Suppose we need the minimum direct gap of MgS (rock salt) to be 4.0 eV, to within 0.1 eV. At which pressure does that happen? Calculations with PBEsol in Quantum ESPRESSO can tell us. For this question, the allowed settings are 0, 3, 6, 9 and 12 GPa. A run at any other setting is not possible.

At 9 GPa, the first run comes out at 4.5 eV. Since the result is too high and a single run cannot show the direction, we try 6 GPa next, which gives 4.2 eV.

From the last two runs, a linear estimate puts the target at roughly 4.0 GPa. We take 3 GPa, the nearest available setting, and obtain 4.0 eV. That is within the tolerance of the target, so the search is finished.

The table below lists every run described above, in the order in which it was made.

| pressure (GPa) | minimum direct gap (eV) |
|---|---|
| 9 | 4.5 |
| 6 | 4.2 |
| 3 | 4.0 |